Runs with PBE in Quantum ESPRESSO are used to pin down the thickness of a film with (100) faces at which the density of states near the Fermi level of VWN2 (Imm2) equals 0.71 states/eV per atom, to within 0.02 states/eV per atom. We can run at 4.2, 5.7, 7.1 and 8.5 Å and at no other settings.

At 8.5 Å the calculation returns 0.44 states/eV per atom.

Value too low on the first run, at the limit of the range. With only one side left to try, 5.7 Å is the obvious next step. It returns 0.70 states/eV per atom.

That is near enough to 0.71 states/eV per atom. Search finished after two runs.